Our goal: tune the pressure until the density of W3MoO12 (P4/mmm) comes to 6.500 g/cm³, to within 0.010 g/cm³. Each run is an LDA calculation done in VASP. Keep in mind that runs are possible only at 0, 3, 6 and 9 GPa, and at no other setting.

Starting at 9 GPa, we get 6.639 g/cm³. Here the physics tells us where to go: pressure raises the density. Our value is too high, so we step to 3 GPa and get 6.498 g/cm³. Close enough, so no further runs are needed.